Screening crystals of space group P3m1 by density

We look for a density of 5.85 g/cm³, to within 0.10 g/cm³, among 13 crystals of space group P3m1, calculating the candidates one by one with PET-MAD-S 1.6+D3(BJ) in UPET. The mean atomic mass needs no new calculation. The values for all candidates are these:

| candidate | mean atomic mass (u) |
|---|---|
| AlBPN | 20.69 |
| AlGa2N3 | 34.74 |
| In8Te2Se5S | 100.04 |
| YGaP2 | 55.14 |
| GaAlAs2 | 61.64 |
| HgPbS2 | 117.98 |
| SrGaSiH | 46.61 |
| CuAuIBr | 116.83 |
| Sn2Se3S | 84.40 |
| AlGa2P3 | 43.23 |
| GaTlS2 | 84.56 |
| AlGa2As3 | 65.20 |
| Ga2In2SeS3 | 68.03 |

Among crystals of space group P3m1, a higher mean atomic mass has mostly gone together with a higher density in earlier results. This helps us decide which candidate to try. YGaP2 goes first, with a density of 3.62 g/cm³. Since this falls short, the next candidate should have a higher mean atomic mass. We take CuAuIBr, with 116.83 u, and get 7.48 g/cm³. From the last two results, a straight line reaches the target at a mean atomic mass of about 90.78 u. We take GaTlS2 (84.56 u), the nearest remaining candidate, and get 5.80 g/cm³. This is the crystal we were looking for, and the search ends here.